We want the biaxial strain in the (001) plane that brings the strain normal to the plane of SnPbO3 (I4/mcm) to 1.395 %, with a tolerance of 0.100 %. To find it, we run calculations with HSE06 in VASP at several settings. For this exercise, a calculation can be done at -1.5, -0.75, +0.75 and +1.5 %, but not in between or beyond these values.

Run one is at +1.5 % and yields -1.182 %. The value so far is too low. Since a crystal that is stretched in a plane usually gets thinner across it, the next setting should be -0.75 %. It gives 0.644 %. Using a linear estimate through the last two points gives about -1.68 %. The nearest setting is -1.5 %, and there the value is 1.328 %. That meets the target: at -1.5 %, the value is 1.328 %, which is close enough to 1.395 %. The search took three runs.